### The effective hole mass of ZnAl3GaCdO8 (R3m) as a function of biaxial strain in the (0001) plane

At which biaxial strain in the (0001) plane does the effective hole mass of ZnAl3GaCdO8 (R3m) reach 0.951 mₑ, within 0.004 mₑ? We answer this with PBEsol calculations in SIESTA 5.4.2. Only the settings -1.5, -0.75, 0 and +1.5 % are available for runs.

The search begins at 0 %, with a result of 0.973 mₑ. Since the value is too high and the direction is unknown, we try +1.5 %. This gives 1.815 mₑ.

The last step went the wrong way. The next run, on the other side at -0.75 %, gives 0.948 mₑ. This falls within the tolerance. The search is complete after three runs. Between the runs, the value of 0.951 mₑ itself is reached at roughly -0.660 %.